Searching crystals of four elements for a target longitudinal speed of sound

I searched 9 crystals of four elements for a longitudinal speed of sound of 6.95 km/s, allowing 0.20 km/s either way, calculating one candidate at a time with PET-OMAD-S in UPET. Here are the candidates with their mean nearest-neighbour distance, as found in earlier calculations:

| candidate | mean nearest-neighbour distance (Å) |
|---|---|
| ZrSiGe4N8 (R3m) | 1.9315 |
| Al3In2Sb2N3 (Cm) | 2.1069 |
| Cd2SnPb2Se5 (R3m) | 2.9158 |
| Ga7SbAs5P (R3m) | 2.4428 |
| AlGaAsP (Pm) | 2.3822 |
| Al2Ga5In3Sb10 (Pm) | 2.6720 |
| NbMo2CN2 (P3m1) | 2.1637 |
| TaNb2WO8 (Cmm2) | 2.0025 |
| In3CuSb2Te2 (P-4m2) | 2.7196 |

Among crystals of four elements, the earlier calculations mostly pair a larger mean nearest-neighbour distance with a lower longitudinal speed of sound. I applied this rule only to crystals of four elements when choosing the next candidate.

1. First I calculated Al3In2Sb2N3 and got 5.02 km/s.
2. The result was below the target, so the next run was ZrSiGe4N8, with its smaller mean nearest-neighbour distance of 1.9315 Å. It gave 8.11 km/s.
3. The last two results place the target at a mean nearest-neighbour distance of about 1.9973 Å on a straight line. Nearest among the remaining crystals is TaNb2WO8 (2.0025 Å), which gave 6.89 km/s.

That matches the target of 6.95 km/s within the tolerance, which makes this crystal the one sought. The search took three runs.